Here we look for the pressure at which the minimum direct gap of GaN (zinc blende) equals 1.91 eV, within 0.01 eV, based on PBEsol calculations in Elk. Runs are available only at the following settings: 0, 2, 4, 6 and 8 GPa.

Starting at 0 GPa, the calculation gives 1.72 eV.

The search started at one end of the range of settings. That first value was too low, so the search has to head the other way. Trying 4 GPa gives 1.85 eV.

The last two runs, joined by a straight line, give an estimate of about 5.8 GPa. The next run therefore goes to 6 GPa, the nearest available setting, giving 1.91 eV.

That is within the tolerance, so the search ends here.

For reference, here are all the runs described above, in the order they were carried out.

```
pressure (GPa)  minimum direct gap (eV)
0                                  1.72
4                                  1.85
6                                  1.91
```